This memo tracks a search through 11 films that contain carbon for a surface energy of 2.28 J/m², within 0.10 J/m². Each candidate is run separately with r2SCAN+D3(BJ) in the unnamed plane-wave code. Earlier calculations give the following mean nearest-neighbour distance for each candidate.

```
candidate        crystal structure    film  mean nearest-neighbour distance (Å)
CdCN2(10-10)                  R-3m   6.1 Å                               1.4500
TaNbC2(110)                 P4/mmm   4.5 Å                               2.1367
RbSrCO3F(11-20)              P-6m2   5.3 Å                               1.8382
Mg3RuC4(100)                  Immm   6.8 Å                               1.7867
Ag2CO3(001)                 P2_1/m   4.9 Å                               1.5544
HfTaNbC3(010)                 Imm2   4.5 Å                               2.1652
ZnCN2(110)                   I-42d   6.2 Å                               1.3882
CO2(001)                  P4_12_12   8.5 Å                               1.3236
TiV2C2(11-20)                 R-3m   7.3 Å                               1.9619
TaC(110)                 rock salt   7.8 Å                               2.1401
SiC(100)                      C2/m  14.9 Å                               1.7272
```

Earlier work on films that contain carbon gives a useful rule of thumb: larger mean nearest-neighbour distance, mostly higher surface energy. That is what steers the next pick. Our first run is on SiC(100), which gives 1.66 J/m². Since the value is too low, we try RbSrCO3F(11-20), which has a larger mean nearest-neighbour distance of 1.8382 Å. Result: 0.58 J/m². RbSrCO3F(11-20) moved us further from the target, contrary to the rule of thumb. So mean nearest-neighbour distance alone does not decide it, and we continue. We fell short, so the next pick has a larger mean nearest-neighbour distance. That is HfTaNbC3(010), with 2.1652 Å, giving 2.23 J/m². The search is done, since this crystal is the match. Total: three runs.